# Biaxial strain in the (0001) plane required for a target mean nearest-neighbour distance in ZnCd2HgS4 (P3m1)

The aim was a mean nearest-neighbour distance of 2.4565 Å for ZnCd2HgS4 (P3m1), with a tolerance of 0.0010 Å, reached by varying the biaxial strain in the (0001) plane. All runs were done in VASP at the r2SCAN level. Runs were available for -1.6, -0.8, 0, +0.8 and +1.6 %, and only for these.

A first run was made at 0 %. It gave 2.4699 Å. It is known that stretching a crystal usually moves its atoms apart. With the value too high, -1.6 % was chosen next and gave 2.4569 Å. The result lay within the tolerance of the target, so no further runs were made.